Finding the pressure that gives ZnCdTe2 (P-4m2) the density we want

For ZnCdTe2 (P-4m2), we look for the pressure that brings the density to 6.2 g/cm³, within 0.1 g/cm³. Each run uses r2SCAN in GPAW. The runs are limited to 0, 1.5, 3 and 4.5 GPa, and nothing in between.

Running first at 0 GPa, we get 5.7 g/cm³. Right now we are too low. Here the physics helps: pressure raises the density. That points us to 1.5 GPa, which gives 5.9 g/cm³. We move in the right direction, just not far enough. Next comes 3 GPa, and it gives 6.0 g/cm³. We're heading the right way and need to go further, so we run 4.5 GPa and get 6.2 g/cm³. That is within the tolerance, so we stop here after four runs.